Using PBE in VASP, we calculate the electron affinity of 12 films that contain oxygen one at a time until we find one at 1.2 eV, within 0.1 eV. The crystal structures were relaxed beforehand with r2SCAN, a different method from the one used for these values. Previous calculations supply the band gap of each candidate. They are summarised in the following table.

| candidate | crystal structure | film | band gap (eV) |
|---|---|---|---|
| NaNO2(010) | Imm2 | 13.6 Å | 1.9 |
| ZrO2(001) | P2_1/c | 10.3 Å | 3.6 |
| SiO2(001) | rutile | 4.0 Å | 2.1 |
| NbVO5(010) | Cm | 9.2 Å | 1.7 |
| Ta2O5(010) | Pmmn | 19.5 Å | 1.1 |
| Ba2CaMoO6(110) | Fm-3m | 11.8 Å | 2.1 |
| KClO3(11-20) | R3m | 11.4 Å | 5.4 |
| Sc2TaNbO8(001) | Immm | 10.3 Å | 2.0 |
| Nb2O5(010) | Pmmn | 6.4 Å | 1.9 |
| ZrHfO4(001) | P-42_1m | 6.4 Å | 4.0 |
| Sr2TaGaO6(100) | I4/m | 11.1 Å | 3.3 |
| TiO2(110) | P4_2/mnm | 16.2 Å | 1.7 |

A useful guide comes from earlier results for films that contain oxygen: where the band gap is larger, the electron affinity is mostly smaller.

We started with NaNO2(010), which gives 4.4 eV.

Too high. We therefore moved to a larger band gap and took KClO3(11-20), with 5.4 eV. It yields 1.1 eV.

This crystal meets the target within the tolerance, so no further candidates were needed after two runs.